Searching among crystals of space group Fm-3m for a crystal with a prescribed Debye temperature

The aim of this numerical experiment is to find, among 8 crystals of space group Fm-3m, one whose Debye temperature is 547 K within 4 K. The Debye temperature is calculated with SevenNet-0+D3(BJ) in SevenNet 0.13.0, one candidate at a time. Already available for every candidate is the mean atomic mass, listed in the following table.

\begin{tabular}{lr}
\hline
candidate & mean atomic mass (u) \\
\hline
NaCeTi2O6 & 35 \\
Ba2ScNbO6 & 51 \\
BaSrZr2O6 & 50 \\
Ba2TiPbO6 & 63 \\
Ba2TaAsO6 & 63 \\
Ba2TaAlO6 & 58 \\
SrTi2PbO6 & 49 \\
Ba2NbAlO6 & 49 \\
\hline
\end{tabular}

For crystals of space group Fm-3m, earlier results indicate that a higher mean atomic mass mostly comes with a lower Debye temperature, so the next candidate is picked accordingly.

For Ba2TaAsO6, with which the search opens, the result is 403 K. Because the last result is too low, we move to SrTi2PbO6, whose mean atomic mass of 49 u is lower. The calculation yields 547 K. The search thus ends with SrTi2PbO6, whose value of 547 K meets the target within the tolerance. It took two runs.